I sought, among 12 crystals that contain oxygen, a crystal with a minimum direct gap of 4.91 eV within 0.10 eV. The minimum direct gap was computed with WC in PySCF 2.15.1, one candidate at a time. The atomic positions and cell shapes are those obtained by an earlier relaxation with PBEsol.

The table below gives the mean atomic mass of every candidate, which was known before the search began.

| candidate | structure | mean atomic mass (u) |
|---|---|---|
| Si2GeO6 | C222 | 24.98 |
| HfTiO4 | P4/nbm | 48.39 |
| LaScSi2O7 | C2 | 32.00 |
| SnO2 | P2_13 | 50.24 |
| SiO2 | P2_13 | 20.03 |
| TiO2 | I4_1/amd | 26.62 |
| LaIn2SbO6 | P-3m1 | 58.63 |
| SrHfO3 | R3m | 62.82 |
| SnSiO4 | C222_1 | 35.13 |
| KLaSn2O6 | P4/mmm | 51.14 |
| BaSrTi2O6 | Amm2 | 41.67 |
| SrTiO3 | P4mm | 36.70 |

Among crystals that contain oxygen, a higher mean atomic mass has mostly gone together with a smaller minimum direct gap in earlier results, and I let this guide my choice.

For SrTiO3, the first candidate, I obtain 2.25 eV. As the value is too low, I went on to SiO2, whose mean atomic mass of 20.03 u is lower. The calculation gives 6.85 eV. A straight line through the last two results puts the target at a mean atomic mass of about 27.06 u. Of the remaining candidates, TiO2 comes nearest, at 26.62 u, and it gives 2.40 eV. From the last two results, a linear estimate gives a mean atomic mass of about 22.90 u for the target. The candidate left with the closest mean atomic mass is Si2GeO6 (24.98 u), and it gives 4.93 eV. With this, I have found the crystal sought. The search took four runs.